# Finding the right share of Ge replaced by Si for the density of Ge2N2O (Cmc2_1)

At what share of Ge replaced by Si does the density of Ge2N2O (Cmc2_1) reach 3.363 g/cm³, within 0.090 g/cm³? Calculations with r2SCAN in VASP answer the question. The calculations could be run only at 0, 25, 50, 75 and 100 %.

The search begins at 50 %, which gives 3.751 g/cm³. The result lies above the target. A second run, at 25 %, is needed to find the direction. It yields 4.168 g/cm³. Following a straight line through the last two points leads to about 73 %. The nearest setting on offer is 75 %, and it yields 3.303 g/cm³. It lies within the tolerance of the target. No further run is needed.